**Identifying a crystal with the required elastic constant C44 among crystals of space group R3m**

This section describes a search among 15 crystals of space group R3m for one whose elastic constant C44 equals 53 GPa, within 1 GPa. Each candidate is calculated individually with EAM in LAMMPS 22 Jul 2025. The table below lists the previously calculated volume per atom for each of the candidates.

| candidate | volume per atom (Å³) |
|---|---|
| Al2Cu4Pt | 13.44 |
| CoNi3Cu4 | 11.37 |
| Fe2Co2Pt | 12.01 |
| Ti2TaCo8W | 12.99 |
| Co3Cu2Pt3 | 12.81 |
| Co2CuAg | 13.09 |
| CoCu2Ag | 13.29 |
| Fe4CoNi3 | 11.27 |
| Co2NiPt | 12.00 |
| AlCu3Ag | 14.20 |
| CoNi2Pt2 | 12.39 |
| AlCu3Pt | 13.15 |
| Fe2NiPt | 12.08 |
| Cu4Ag3Pt | 14.30 |
| NiCu2Ag | 13.35 |

In earlier results for crystals of space group R3m, those with a larger volume per atom have mostly shown a lower elastic constant C44. The search makes use of this relation when selecting candidates.

The first candidate is Co3Cu2Pt3, whose elastic constant C44 comes out as 49 GPa. Being below the target, this result points to a crystal with a smaller volume per atom. Fe2NiPt, whose volume per atom is 12.08 Å³, gives 42 GPa. The result for Fe2NiPt moved away from the target, contrary to the rule of thumb, which shows that the volume per atom is not the only factor. The search continues. As the result is too low, a candidate with a smaller volume per atom is taken next. For CoNi3Cu4 (11.37 Å³), the calculation gives 59 GPa. The value lies above the target. The search therefore moves to Co2NiPt, whose volume per atom of 12.00 Å³ is larger, and obtains 54 GPa. This crystal meets the criterion, and no further candidates need to be examined.